Target density of SiC (P6_3mc): search over the biaxial strain in the (0001) plane

The biaxial strain in the (0001) plane is varied until the density of SiC (P6_3mc) lies within 0.01 g/cm³ of 3.20 g/cm³. The density is obtained with Vashishta in LAMMPS. Only the settings -1.5, -0.75, 0, +0.75 and +1.5 % are available for calculation.

Run 1 is at 0 % and gives 3.23 g/cm³. The search has so far given a value that is too high. We used the fact that stretching a crystal usually lowers its density to choose the next setting. That setting is +0.75 %. The result is 3.20 g/cm³. This result matches the target of 3.20 g/cm³ within the tolerance. The search ends here, after two runs.